At which shear strain between [010] and [001] does Ga2TeSeS (Cc) attain a band gap of 2.75 eV, to within 0.01 eV? This was determined from B1WC calculations performed with VASP 6.6.1. The structures entering these calculations had been optimized with r2SCAN. Calculations are available only at the following settings: 0, +1.5, +3 and +4.5 %.

The first setting, 0 %, gives a value of 2.79 eV. The first run used the extreme setting and returned a value that was too high. This left settings on a single side of it, of which +1.5 % was tried next. The result was 2.77 eV. A linear estimate from the last two results places the target near +3.0 %. At the closest available setting, +3 %, we obtain 2.74 eV. This agrees with the target of 2.75 eV within the tolerance, and the search ends after three runs.